Calculations with AM05 in SIESTA were used to determine the biaxial strain in the (100) plane at which HfMn3Fe3SiGe5 (P2) attains a maximum atomic spin moment of 1.693 μB, within 0.005 μB. Prior to these calculations, all structures were relaxed with PBEsol. Within this study, runs can be made at -1.6, -0.8, 0, +0.8 and +1.6 % and at no other setting.

The first run, at +0.8 %, gives 1.776 μB. Being too high, the result alone does not indicate the way to go, so we tried -0.8 % next and obtained 1.706 μB.

The last step went in the right direction but not far enough, so we continued to -1.6 %, which gives 1.682 μB. No setting reached the target of 1.693 μB. The neighbouring settings -1.6 % and -0.8 % bracket it, but neither result lies within the tolerance. The closest is -1.6 %, with 1.682 μB, and linear interpolation between the two results places the target at about -1.23 %.